# Screening cadmium-doped crystals for a chosen substitution energy

The question is which of 9 cadmium-doped crystals has a substitution energy of 2.78 eV within 0.10 eV. To answer it, we calculate the substitution energy with MACE-MPA-0 in MACE 0.3.16, taking the candidates one by one. The following table summarises the distance to the site's neighbours for all candidates, as obtained in earlier calculations.

<table>
<tr><th>candidate</th><th>crystal structure</th><th>defect</th><th>mean distance to neighbours (Å)</th></tr>
<tr><td>Sc2AlN3</td><td>P-3m1</td><td>Cd-doped, cell of 24 atoms</td><td>2.300</td></tr>
<tr><td>ScTlS2</td><td>P6_3/mmc</td><td>Cd-doped, +1% biaxial strain in the (0001) plane, cell of 32 atoms</td><td>2.699</td></tr>
<tr><td>ZnGa2SiAs4</td><td>I-42m</td><td>Cd-doped, cell of 40 atoms</td><td>2.633</td></tr>
<tr><td>CaSi2</td><td>R-3m</td><td>Cd-doped, cell of 24 atoms</td><td>2.992</td></tr>
<tr><td>Li2Mg</td><td>Cmcm</td><td>Cd-doped, cell of 36 atoms</td><td>3.147</td></tr>
<tr><td>ScGa2InO6</td><td>R3</td><td>Cd-doped, cell of 40 atoms</td><td>2.315</td></tr>
<tr><td>Al2Cu</td><td>I4/mcm</td><td>Cd-doped, cell of 24 atoms</td><td>3.000</td></tr>
<tr><td>Al2Ga2SbAs3</td><td>Amm2</td><td>Cd-doped, cell of 48 atoms</td><td>2.669</td></tr>
<tr><td>Hf4Al3</td><td>P6/mmm</td><td>Cd-doped, cell of 28 atoms</td><td>2.976</td></tr>
</table>

Among cadmium-doped crystals, a larger distance to the site's neighbours has mostly gone together with a lower substitution energy in earlier results. We use this trend to decide which candidate to try next.

We start with Cd-doped Al2Ga2SbAs3, whose substitution energy comes out as 0.56 eV.

Since the value is too low, the search turns to a smaller distance to the site's neighbours, choosing Cd-doped Sc2AlN3 (2.300 Å). It gives 4.91 eV.

Since the result is too high, Cd-doped ZnGa2SiAs4 comes next. Its distance to the site's neighbours of 2.633 Å is larger. The calculation gives 0.78 eV.

As the last result is too low, we pick Cd-doped ScGa2InO6, whose distance to the site's neighbours of 2.315 Å is smaller, and find 2.05 eV.

At this point the search can go no further. The rule we have followed, together with what the calculations have shown, puts the distance to the site's neighbours of the wanted crystal somewhere between 2.300 Å and 2.315 Å, yet none of the remaining candidates lies there. Of everything computed in the four runs, the value for Cd-doped ScGa2InO6 came closest, at 2.05 eV.